Using r2SCAN in the unnamed code, the mean nearest-neighbour distance is calculated for candidates from a set of 11 crystals that contain lead, one after another, until one reaches 2.1692 Å within 0.0300 Å. The mean atomic mass of each candidate is already known and is listed in the table below.

```
candidate    structure  mean atomic mass (u)
ZnPbS2           P-4m2                    84
Si4GePbN8           Pm                    36
Ba3Cu4PbTe8       I4mm                   118
La2HfPbO6          R-3                    76
Mg2Pb2Te3Se       Pmmm                   116
Si5Pb3            Pmm2                    95
HfTiPb2O6        Fm-3m                    74
ZnPb2Se2S        I-4m2                   112
CaZrAg2Pb2       P-62m                   127
Sn3PbS4          Pm-3m                    86
InRu2Pb3          Fmmm                   156
```

Earlier results for crystals that contain lead indicate that the mean atomic mass and the mean nearest-neighbour distance mostly rise together. Candidates with a higher mean atomic mass are therefore expected to have a larger mean nearest-neighbour distance. The first candidate is Si4GePbN8, whose mean nearest-neighbour distance comes out as 1.7656 Å. The value falls short of the target. The next choice is HfTiPb2O6, which has a higher mean atomic mass of 74 u, and the calculation gives 2.1493 Å. This crystal meets the target of 2.1692 Å within the tolerance, and the search ends after two runs.